Using PBEsol in Quantum ESPRESSO, we look for the biaxial strain in its plane at which MgSnO2 (single layer) reaches a band gap of 2.256 eV, allowing 0.009 eV either way. These calculations start from structures that had already been relaxed with r2SCAN. The available settings are -2, -1, 0, +1 and +2 %, and no others can be run.

Our first run is at 0 %, with a result of 2.217 eV. That falls short of the target. To see which way to go we need a second run, at +2 %, and it gives 2.304 eV. A straight line through the last two runs reaches the target at about +0.9 %. The nearest available setting is +1 %, which gives 2.260 eV. The target of 2.256 eV is met within the tolerance, and the search ends here.